The aim is to find, among 16 films that contain hafnium, one with an electron affinity of 2.8 eV to within 0.2 eV. I compute the electron affinity for one candidate at a time using HSE06@PBE in GPAW. The structures used here had been relaxed beforehand with PBEsol, a different method.

The band gap of each candidate is known from earlier calculations and is listed in the table below.

| candidate | crystal structure | film | band gap (eV) |
|---|---|---|---|
| KLaHf2O6(100) | I-42m | 11.4 Å | 5.54 |
| Li2HfF6(10-10) | P-31m | 4.3 Å | 9.45 |
| Cs2HfCl6(111) | Fm-3m | 17.8 Å | 5.82 |
| Y2HfSiO7(010) | Cm | 4.6 Å | 4.72 |
| Hf3Sn2O10(100) | – | 9 Å, Sn at the surface | 1.93 |
| HfSnO4(100) | Cmmm | 13.6 Å | 3.15 |
| HfGeTe4(110) | Cmc2_1 | 3.8 Å | 1.84 |
| Hf5Se2O8(100) | – | 12 Å, Se at the surface | 1.30 |
| Hf2In2O7(010) | C2/m | 4.5 Å | 4.12 |
| CaHfO2F2(11-20) | R3m | 7.4 Å | 5.77 |
| HfNF(110) | half-Heusler | 9.1 Å | 4.27 |
| HfGeO4(100) | I-4m2 | 7.7 Å | 4.46 |
| HfSnS4(110) | Imma | 10.2 Å | 1.98 |
| Hf2SeO3(100) | – | 10 Å, Se at the surface | 1.73 |
| Hf3Sn3Se4O8(010) | – | 7 Å, Se at the surface | 1.42 |
| Li2HfO3(010) | C2/c | 4.5 Å | 3.60 |

Earlier results for films that contain hafnium show that those with a larger band gap mostly have a smaller electron affinity. I use this trend to guide the choice of the next candidate.

I start with Y2HfSiO7(010), whose electron affinity comes out as 1.3 eV.

With the result below the target, I move to HfSnO4(100), whose band gap of 3.15 eV is smaller. The calculation gives 5.6 eV.

From a linear estimate based on the last two results, I expect the target near a band gap of 4.17 eV. The nearest remaining candidate is Hf2In2O7(010), at 4.12 eV, which yields 3.7 eV.

Drawing a straight line through the two most recent results, I place the target at a band gap of about 4.58 eV. Among those left, HfGeO4(100) (4.46 eV) lies nearest and gives 3.5 eV.

For a target of 2.8 eV, the results so far narrow the expected band gap to the interval from 4.46 eV to 4.72 eV. None of the untried candidates lies within this interval, and the search therefore ends without a hit. The best result, obtained for HfGeO4(100), was 3.5 eV.